Elastic constant C44 across crystals of three elements and choice of a crystal with the wanted value

Here the question is which of 14 crystals of three elements reaches an elastic constant C44 of 51 GPa within 3 GPa, answered by calculating one candidate at a time with MACE-MPA-0 in MACE.

Each candidate's volume per atom has been obtained in earlier calculations. The values are summarised in the following table.

| candidate | volume per atom (Å³) |
|---|---|
| B2AsP (P-4m2) | 12.72 |
| Sc3InC (Pm-3m) | 18.72 |
| La2CoO4 (I4/mmm) | 13.76 |
| ZrTaSi2 (P4/mmm) | 17.93 |
| Si6SnPb (P-42m) | 24.45 |
| HoOs2Sn2 (I4/mmm) | 21.62 |
| CaMg4Sc (P-6m2) | 25.86 |
| Pt4SiGe3 (R3) | 16.05 |
| In4Co3Au (P3m1) | 18.46 |
| Mg3Cu8Pd (P-4m2) | 14.15 |
| ErNi4Ag (F-43m) | 14.01 |
| Al2InAs3 (P3m1) | 25.20 |
| Ge3Sn2C (P3m1) | 22.68 |
| WGeC2 (R3m) | 12.44 |

The choice of candidates was guided by earlier results for crystals of three elements, in which those with a larger volume per atom mostly show a lower elastic constant C44.

For La2CoO4, the first candidate, the result is 57 GPa. Too high. A crystal with a larger volume per atom is chosen, ErNi4Ag (14.01 Å³), and gives 73 GPa. Contrary to the rule of thumb, the value for ErNi4Ag lies further from the target, which indicates that the volume per atom alone does not decide the outcome. As the value is above the target, ZrTaSi2 is chosen next for its larger volume per atom of 17.93 Å³, and it gives 39 GPa. The linear estimate based on the last two results is a volume per atom of about 16.55 Å³. Of the candidates not yet calculated, Pt4SiGe3 (16.05 Å³) lies nearest and yields 41 GPa. Since the value is below the target, the next choice is Mg3Cu8Pd, whose volume per atom is smaller at 14.15 Å³. The result is 51 GPa. This crystal is therefore the one sought, and the search ends here.